# Finding the biaxial strain in the (0001) plane that gives LuInPd (P-62m) the strain normal to the plane we want

Our task is to find the biaxial strain in the (0001) plane at which LuInPd (P-62m) has a strain normal to the plane of 1.7 %, within 0.3 %. We shall do this by running PET-MAD-S 1.6 calculations in UPET. You cannot pick any setting you like, though. A run can be carried out at -2, -1, +1 and +2 % only.

We begin at +2 %, which gives -3.1 %.

With the value currently too low, we can use the fact that a crystal that is stretched in a plane usually gets thinner across it. This points us to +1 %, which gives -1.6 %.

Fitting a straight line to the last two runs puts the target at about -1.2 %. Running at the nearest available setting, -1 %, we obtain 1.8 %.

That falls within the tolerance, and the search is complete.

To sum up, the following table gathers the runs described so far, listed in the order in which they were done.

```
strain (%),normal strain (%)
2,-3.1
1,-1.6
-1,1.8
```